Calculations with PBE, run in the unnamed plane-wave code, are used to find the share of C replaced by B that brings the lattice parameter c of GePb3C2 (P3m1) to 10.4231 Å, allowing 0.0050 Å either way. The calculations can only be run at a fixed set of settings, however: 0, 5.56, 12.5 and 25 %.

We begin at 5.56 %, which yields 10.3365 Å. That is too low, and a single run does not show which way to go, so a second is made at 12.5 %. It gives 10.3764 Å. If the last two results are joined by a straight line, the target lies at about 20.6 %. The nearest setting available, 25 %, gives 10.4251 Å. That lies within the tolerance, and no further runs are needed.